I looked for a density of 1.38 g/cm³, within 0.10 g/cm³, among 12 crystals that contain calcium. Each candidate was calculated in turn, using PBE in VASP. The table lists the mean atomic mass of each candidate. These values were known beforehand.

| candidate | structure | mean atomic mass (u) |
|---|---|---|
| Ca2SiSe6 | Fm-3m | 64.67 |
| CaScBe2 | P6_3/mmc | 25.76 |
| Ca2Pd | P6/mmm | 62.19 |
| Ca2CuAs3 | Immm | 61.41 |
| Ca2C | antifluorite | 30.72 |
| CaGaF3 | P4/nmm | 33.36 |
| Ca2PbSe3 | P6/mmm | 87.38 |
| CaBe2 | Immm | 19.37 |
| Ca2ZrN2 | R-3m | 39.88 |
| Ca2SiS6 | Fm-3m | 33.40 |
| CaTiSe3 | cubic perovskite | 64.97 |
| NaCaGaS3O12 | R3c | 23.39 |

I chose by mean atomic mass. In earlier results for crystals that contain calcium, crystals with a higher mean atomic mass mostly have a higher density. The first run was for CaScBe2. It gave a density of 2.03 g/cm³. The result was above the target. So I went to a lower mean atomic mass and chose CaBe2 (19.37 u). That gave 1.37 g/cm³. That matches 1.38 g/cm³ within the tolerance. This is the one. It took two runs.